# Which biaxial strain in the (10-10) plane gives Pd4Se3S5 (R3) the density we want?

At which biaxial strain in the (10-10) plane does the density of Pd4Se3S5 (R3) reach 6.138 g/cm³, to within 0.008 g/cm³? Calculations with r2SCAN in VASP 6.6.1 can answer that. Runs are possible at 0, +1, +2 and +3 %, and at no other settings.

At 0 %, the starting point, the result is 6.173 g/cm³. It is well established that stretching a crystal usually lowers its density. Given that the current value is too high, +1 % is the natural next choice, and it yields 6.137 g/cm³. Close enough: the search is complete. Strictly, interpolation between the runs suggests 6.138 g/cm³ is hit at about +0.97 %.